**Locating a crystal with a given ionisation energy among films with (100) faces**

Which of 12 films with (100) faces has an ionisation energy of 6.68 eV, within 0.10 eV? This is found by calculations with HSE06 in the unnamed plane-wave code, one candidate at a time.

Earlier work provides band gap for each candidate, as listed in the following table.

| candidate | crystal structure | film | band gap (eV) |
|---|---|---|---|
| Sr2TiO4(100) | I4/mmm | 7.7 Å | 3.731 |
| Zn3Hg2Se5(100) | Imm2 | 8.2 Å | 2.053 |
| ZnGeO3(100) | Pnma | 5.1 Å | 3.142 |
| LaBiTeO2(100) | I4mm | 6.1 Å | 0.708 |
| Zn4BeTe2Se3(100) | Imm2 | 6.1 Å | 2.225 |
| Ca2PtO4(100) | Pbam | 8.6 Å | 1.454 |
| ScHfTaO6(100) | P4_2nm | 9.6 Å | 5.336 |
| Mg2InCuS4(100) | I-42m | 14.0 Å | 2.275 |
| Ag3AsS4(100) | Pmn2_1 | 7.7 Å | 2.660 |
| Cd4HgTe4Se(100) | Imm2 | 4.5 Å | 2.548 |
| LaZnPO(100) | P4/nmm | 10.0 Å | 1.682 |
| GaAg2BS4(100) | I-4 | 13.7 Å | 2.186 |

Among films with (100) faces, a larger band gap has mostly been found together with a higher ionisation energy. The choice of candidates is guided by this.

The first choice is Ca2PtO4(100), with a result of 5.12 eV.

The result is too low. A larger band gap is therefore sought. ZnGeO3(100) is chosen (3.142 eV), and it gives 7.31 eV.

From a straight line through the last two results, about 2.656 eV is expected for the band gap. Ag3AsS4(100) is nearest among those left, with 2.660 eV. It gives 6.49 eV.

Among the untried candidates, none has a band gap between 2.660 eV and 3.142 eV. This interval is where the wanted crystal is expected, given the results so far and the search rule. The search is therefore ended without a hit. The closest value was 6.49 eV, for Ag3AsS4(100).